**Searching crystals of three elements for a target density**

Goal: a density of 3.057 g/cm³, within 0.100 g/cm³, among 9 crystals of three elements. Candidates are calculated singly with PBE in VASP.

The table below lists the mean atomic mass of every candidate, known beforehand.

| candidate | structure | mean atomic mass (u) |
|---|---|---|
| Mg3SnO | Pm-3m | 41.5 |
| WH3Cl4 | I4/m | 41.1 |
| ZnGe2N2 | P6_3/mmc | 47.7 |
| Zr2CuSi2 | P4/mmm | 60.4 |
| Al4As3N | P-43m | 43.3 |
| Na4TiO3 | P6/mmm | 23.5 |
| Ga2BAs3 | P-62m | 62.5 |
| Tm2MgC2 | C2/m | 77.2 |
| Al4RuGe | I4/mmm | 46.9 |

Earlier results hold a useful trend for crystals of three elements. Their densities mostly rise with their mean atomic masses, so a higher mean atomic mass points to a higher density, and this guides the choice. The first candidate is Al4As3N, with a density of 3.700 g/cm³. The value exceeds the target. A crystal with a lower mean atomic mass is next, WH3Cl4 with 41.1 u, and it gives 3.022 g/cm³. That meets the tolerance. The search ends here after two runs.